This memo records a search among 11 bromine-doped crystals for a substitution energy of 3.19 eV within 0.10 eV, calculating one candidate at a time with PBEsol in VASP.

For each candidate, distance to the site's neighbours is already available from earlier calculations:

| candidate | crystal structure | defect | mean distance to neighbours (Å) |
|---|---|---|---|
| TiO2 | Pnma | Br-doped, cell of 24 atoms | 2.55 |
| NaPt2Se3 | P6_3mc | Br-doped, cell of 24 atoms | 2.65 |
| Li3PO4 | Pmn2_1 | Br-doped, cell of 32 atoms | 2.27 |
| PtTe2 | CdI2 type | Br-doped, cell of 27 atoms | 2.80 |
| Mg3TeSeS | Imm2 | Br-doped, cell of 30 atoms | 2.80 |
| Zr6FeTe2 | P-62m | Br-doped, cell of 27 atoms | 2.94 |
| GeSb2Te3Se | – | Br-doped, sheet, cell of 28 atoms | 2.89 |
| MgZnCdO3 | Cm | Br-doped, cell of 24 atoms | 2.59 |
| Mg6TeSe3S2 | P3m1 | Br-doped, cell of 48 atoms | 2.76 |
| Cd4TeSe3 | Cm | Br-doped, cell of 32 atoms | 2.88 |
| Zn2SeS | Pmn2_1 | Br-doped, cell of 32 atoms | 2.66 |

The choice of candidate follows a trend seen in earlier results for bromine-doped crystals. There, a larger distance to the site's neighbours mostly comes with a lower substitution energy.

The first candidate is Br-doped NaPt2Se3, with a substitution energy of 0.70 eV. Since the value falls short of the target, Br-doped Li3PO4 is chosen next for its smaller distance to the site's neighbours of 2.27 Å. Result: 6.20 eV. By a linear estimate from the last two results, the target lies at a distance to the site's neighbours near 2.48 Å. Br-doped TiO2, at 2.55 Å, is the closest remaining candidate and gives 3.19 eV. This crystal is the one sought. The search is complete.